Which of the films with (010) faces has the desired ionisation energy?

Among 15 films with (010) faces, the search is for a crystal with an ionisation energy of 4.08 eV, allowing 0.10 eV. Each candidate's ionisation energy is computed in turn with MS2 in VASP. All structures entered the calculations already relaxed, the relaxation having been done with PBEsol.

Previous calculations have established the band gap of all the candidates, which are summarised in the table below.

| candidate | crystal structure | film | band gap (eV) |
|---|---|---|---|
| Li2MnO2F(010) | Cc | 13.1 Å | 0.62 |
| K4SeC4S3N4(010) | – | 13 Å, Se at the surface | 4.48 |
| Si3Ge2Sn(010) | Imm2 | 8.1 Å, H-capped | 1.23 |
| NaHO(010) | P2_1/m | 10.1 Å | 2.93 |
| MgZnO2(010) | – | 11 Å, Mg at the surface | 1.80 |
| ZrHfO4(010) | P2_1/m | 6.9 Å | 4.64 |
| SiGeO4(010) | Cmmm | 15.3 Å | 2.58 |
| SnPb5Se6(010) | C2/m | 12.9 Å | 0.64 |
| Al2In3As4N(010) | R3m | 8.1 Å | 0.92 |
| K4TeC4S3N4(010) | – | 13 Å, Te at the surface | 4.04 |
| GePbSeS(010) | Pmn2_1 | 11.5 Å | 0.77 |
| KCSN(010) | – | 13 Å, S at the surface | 4.61 |
| Ge2SiN4(010) | P2_1/m | 7.6 Å | 1.17 |
| ScInCu2O4(010) | C2/m | 8.1 Å | 0.76 |
| B4PN3(010) | Cm | 6.8 Å | 2.47 |

For films with (010) faces, earlier work suggests a general tendency: where the band gap is larger, the ionisation energy is mostly higher as well. The search makes use of this.

1. For NaHO(010), the first crystal examined, the result is 4.22 eV.
2. Too high, then. Moving to a smaller band gap leads to SiGeO4(010) (2.58 eV), for which the calculation returns 7.89 eV.
3. With SiGeO4(010), the value moved in the wrong direction, a reminder that the band gap is only a rough guide. The search proceeds. Since the value is too high, the next candidate should have a smaller band gap. Li2MnO2F(010), with 0.62 eV, gives 4.05 eV.

This is the crystal the search was meant to find, and it took three runs to reach it.